**Setting the volume per atom of Al2GaB3N6 (Cm) by way of the strain along [100] under uniaxial stress**

The target for Al2GaB3N6 (Cm) is a volume per atom of 8.15 Å³, within 0.01 Å³. The setting to find is the strain along [100] under uniaxial stress, and SevenNet-0+D3(BJ) calculations in SevenNet are used for it. The available settings are -3, -1.5, 0, +1.5 and +3 %, and no others.

We start at 0 % and get 8.21 Å³. We are too high at the moment. Since stretching a crystal usually gives it more volume, -1.5 % is the sensible next step. It comes out at 8.15 Å³. Close enough to the target of 8.15 Å³. The search ends after two runs.